Calculations with PET-OMAD-S in UPET 0.3.1 were used to locate the strain along [001] under uniaxial stress at which the volume per atom of Y2FeCo3B4 (C222) came to 11.63 Å³, within 0.01 Å³. Only the settings 0, +1.2, +2.4 and +3.6 % were available for the calculations.

At 0 %, the initial run resulted in 11.51 Å³. The value obtained so far was too low. Since stretching a crystal usually gives it more volume, the search moved to +1.2 %, which gave 11.59 Å³. Continuing in the same direction beyond the last setting, a run at +3.6 % gave 11.74 Å³. A linear estimate from the last two runs placed the target near +1.8 %. The run at +2.4 %, the closest available setting, yielded 11.66 Å³. The results for +1.2 % and +2.4 %, adjacent among the available settings, enclosed the target of 11.63 Å³, but both missed the tolerance. With 11.66 Å³, +2.4 % was the closer of the two. A linear estimate between them located the target near +1.9 %.

The following table records every run described above, in chronological order.

| strain (%) | volume per atom (Å³) |
|---|---|
| 0 | 11.51 |
| 1.2 | 11.59 |
| 3.6 | 11.74 |
| 2.4 | 11.66 |